The aim is to establish the biaxial strain in the (0001) plane for which the band gap of ScInO3 (R32) lies within 0.020 eV of 2.983 eV. To this end, runs at several settings were made with PBE in GPAW. Calculations can be performed only at the following settings: -4.5, -3, -1.5 and 0 %.

Starting at 0 %, one obtains 2.823 eV.
The search began at a setting at the edge of the range, where the value proved too low. This leaves settings on a single side, of which -3 % comes next. Its result is 3.113 eV.
A linear estimate from the last two results places the target near -1.7 %. The run is therefore made at -1.5 %, the closest setting available, and yields 2.986 eV.
It agrees with the target of 2.983 eV within the tolerance, which concludes the search.

All runs discussed in this entry are summarised in the table below, in chronological order.

```
strain (%)  band gap (eV)
0                   2.823
-3                  3.113
-1.5                2.986
```